Uniaxial stress of TiSO5 (Pnma) as a function of strain along [010] under uniaxial stress

The aim was to find the strain along [010] under uniaxial stress at which the uniaxial stress of TiSO5 (Pnma) reached -1.113 GPa, within 0.200 GPa. This was answered with CHGNet 0.3.0 calculations in the chgnet package. No runs were possible between or beyond the listed settings, which were -2, -1, +1 and +2 %.

A first run at +2 % gave 2.177 GPa. The result up to this point was too high, and more stretching needs more tensile stress. The search therefore went on with +1 %, which gave 0.924 GPa. A straight line through the last two runs reached the target at about -0.6 %. The nearest setting available, -1 %, gave -0.979 GPa. With this the target was reached within the tolerance. The search took three runs in total.